Sought: the biaxial strain in the (110) plane at which the volume per atom of BaTiO3 (P4mm) reaches 13.22 Å³, within 0.02 Å³. This is answered by calculations with PET-OMat-S in UPET 0.3.1. Calculations are possible at -2.4, -1.6, -0.8 and 0 % and at no other setting.

First, 0 % is tried, giving 13.52 Å³. The value so far is too high. Since stretching a crystal usually gives it more volume, −1.6 % was run next. It gave 13.21 Å³. This is within the tolerance of the target, and the search ends.